Problem: which of 14 films with (110) faces has an ionisation energy of 5.89 eV, to within 0.07 eV? We calculate the ionisation energy with PBEsol in GPAW 26.7.0, one candidate at a time. The table below lists the mean nearest-neighbour distance for each candidate, taken from earlier calculations.

| candidate | crystal structure | film | mean nearest-neighbour distance (Å) |
|---|---|---|---|
| Na3Li2I5(110) | – | 11 Å, Li at the surface | 2.99 |
| GaAs(110) | zinc blende | 12.1 Å | 2.45 |
| CsKCl2(110) | – | 9 Å, Cs at the surface | 3.10 |
| Sn2SeS3(110) | Imm2 | 5.2 Å | 2.50 |
| KNaLi2Te2(110) | Pmma | 7.0 Å | 2.86 |
| BaS(110) | rock salt | 13.7 Å | 3.06 |
| K2NaF3(110) | – | 11 Å, Na at the surface | 2.44 |
| LiI(110) | rock salt | 10.5 Å | 2.84 |
| GeSnSeS(110) | Pmc2_1 | 11.7 Å | 2.50 |
| CsCl(110) | rock salt | 4.9 Å | 3.25 |
| InAgS2(110) | I-42d | 6.2 Å | 2.43 |
| YAsO4(110) | I4_1/amd | 7.5 Å | 1.81 |
| CuI(110) | zinc blende | 6.3 Å | 2.54 |
| PbTe(110) | rock salt | 11.5 Å | 3.11 |

Previous results for films with (110) faces indicate that the ionisation energy is mostly lower when the mean nearest-neighbour distance is larger. That helps us choose among the candidates.

Our first candidate, CuI(110), gives 4.87 eV.

With the value too low, the next choice is InAgS2(110), which has a smaller mean nearest-neighbour distance of 2.43 Å and gives 5.84 eV.

With 5.84 eV, InAgS2(110) is close enough to 5.89 eV. The search took two runs.